At which biaxial strain in the (001) plane does the mean nearest-neighbour distance of Fe (bcc) reach 2.464 Å, within 0.001 Å? We answer this with PBE calculations in Quantum ESPRESSO. The available settings are 0, +1, +2 and +3 %, and no others can be used for a run.

At 0 %, the starting point, the result is 2.456 Å. The value so far is too low. Since stretching a crystal usually moves its atoms apart, the next run uses +1 %, which gives 2.464 Å. With this, we are within the tolerance of the target, and no further runs are needed.